Which of 13 crystals of space group C2/c has a maximum zone-centre phonon frequency without LO shift of 139 cm⁻¹, within 30 cm⁻¹? The maximum zone-centre phonon frequency without LO shift is calculated for one candidate at a time with PET-MAD-S 1.6 in UPET 0.3.1. Each candidate's mean atomic mass, known in advance, is given below.

```
candidate  mean atomic mass (u)
Ge2SnO6                      40
ScAlGaN3                     31
Zn2As3I                      80
YScGaN3                      41
CsReN2F2                     64
AlAgW2O8                     53
Ge3TeSe2                     84
BaTiS4                       52
Sn3TeSe2                    107
InAuS3                       82
HfTaVC3                      74
AlHgW2O8                     60
HfTaWC3                      97
```

The choice is guided by earlier results for crystals of space group C2/c, in which the maximum zone-centre phonon frequency without LO shift is mostly lower where the mean atomic mass is higher.

1. Calculation begins with AlHgW2O8, whose maximum zone-centre phonon frequency without LO shift is 850 cm⁻¹.
2. The value is too high. HfTaWC3 is calculated next, because its mean atomic mass of 97 u is higher. The result is 678 cm⁻¹.
3. To lower the result, Sn3TeSe2, with a higher mean atomic mass of 107 u, is calculated next: 129 cm⁻¹.

It is thus the crystal sought, found after three runs.